We go through 10 crystals of space group Cm that contain oxygen one at a time, computing the net spin moment per atom with PBE in CP2K, until one lands within 0.010 μB of 0.179 μB. The table lists the mean nearest-neighbour distance of every candidate, taken from earlier calculations.

```
candidate   mean nearest-neighbour distance (Å)
MnZnO2                                     2.01
TaNbCoO6                                   1.88
NiH4BrClO2                                 1.43
TiVO4                                      1.83
Ca2Ir2SO5                                  2.14
HfTi2VO8                                   1.87
Hf2TiVO8                                   1.90
MnH4BrClO2                                 1.42
Ti3VO8                                     1.85
Hf3VO8                                     1.93
```

Among crystals of space group Cm that contain oxygen, a larger mean nearest-neighbour distance mostly goes with a smaller net spin moment per atom, according to earlier results. The search uses this to pick candidates. We begin the search at TaNbCoO6, which yields 0.333 μB. We need a lower value and turn to Ca2Ir2SO5, with a larger mean nearest-neighbour distance of 2.14 Å. It returns 0.175 μB. That matches 0.179 μB, and the search ends with this crystal after two runs.